Let us find, among 10 crystals that contain gallium, one whose band gap is 0.74 eV within 0.05 eV. We calculate the candidates one by one with PBE in VASP. The structures used here were relaxed beforehand with r2SCAN. For every candidate the mean atomic mass is already known. Here it is:

| candidate | structure | mean atomic mass (u) |
|---|---|---|
| GaInTeSe | Ima2 | 98 |
| Ga2In2Te3Se | Pmm2 | 104 |
| Sc3GaN4 | P4/mmm | 33 |
| AlGa2In3N6 | Cm | 50 |
| AlGa4As5 | Imm2 | 68 |
| Sc2AlGaO6 | Cm | 28 |
| GaAgRe2 | P4/mmm | 138 |
| Sc3Ga2InN6 | Cm | 39 |
| AlGaIn2Sb2As2 | Pmm2 | 90 |
| LaGa3Pd2 | P6/mmm | 93 |

To choose the next candidate, we use a trend from earlier results for crystals that contain gallium: where the mean atomic mass is higher, the band gap is mostly smaller. Our first calculation is for Sc3Ga2InN6, and it gives a band gap of 1.29 eV. Since the result exceeds the target, the next candidate has a higher mean atomic mass. This is AlGa2In3N6 (50 u), which gives 0.72 eV. The result is close enough, so the search can stop here with this crystal.